For GaN (wurtzite), the pressure is varied until the minimum direct gap is within 0.010 eV of 2.621 eV. The runs use r2SCAN in GPAW 26.7.0. Geometries come from a prior relaxation with PBEsol. Results can be obtained for 0, 2.5, 5 and 7.5 GPa, and for no setting in between or beyond.

A first run at 0 GPa yields 2.523 eV. Starting from an extreme setting gave a value that is too low. That leaves settings on one side only, and the next run, with 5 GPa, gives 2.711 eV. A straight line through the last two runs reaches the target at about 2.6 GPa. The nearest available setting is 2.5 GPa, which gives 2.619 eV. This run is within the tolerance. No further settings are tried.